The task is to find which of 11 crystals of space group P4/mmm has a density of 13.838 g/cm³, within 0.400 g/cm³. The density is computed with r2SCAN in the unnamed plane-wave code, one candidate at a time.

For each candidate the mean atomic mass is known in advance. The values are as follows.

<table>
<tr><th>candidate</th><th>mean atomic mass (u)</th></tr>
<tr><td>TiTaAl6</td><td>48.84</td></tr>
<tr><td>Al2Ni3Cu</td><td>48.93</td></tr>
<tr><td>NaLi2TlTe3</td><td>89.15</td></tr>
<tr><td>Zn3Ni</td><td>63.71</td></tr>
<tr><td>KSrHf2O6</td><td>57.97</td></tr>
<tr><td>TiMoSi4</td><td>42.69</td></tr>
<tr><td>InCuAu2</td><td>143.08</td></tr>
<tr><td>Rh2WMo</td><td>121.40</td></tr>
<tr><td>TiAl5Co</td><td>34.53</td></tr>
<tr><td>SrTiBi2O6</td><td>64.94</td></tr>
<tr><td>VCu3</td><td>60.40</td></tr>
</table>

Among crystals of space group P4/mmm, a higher mean atomic mass has mostly gone with a higher density in earlier results, and this guides which candidate to try next. The first candidate is Zn3Ni, and its density comes out at 8.243 g/cm³. To bring the value up toward the target, we try a higher mean atomic mass. InCuAu2, at 143.08 u, gives 13.985 g/cm³. That meets the requirement, and this crystal is the one the search was after. The search took two runs.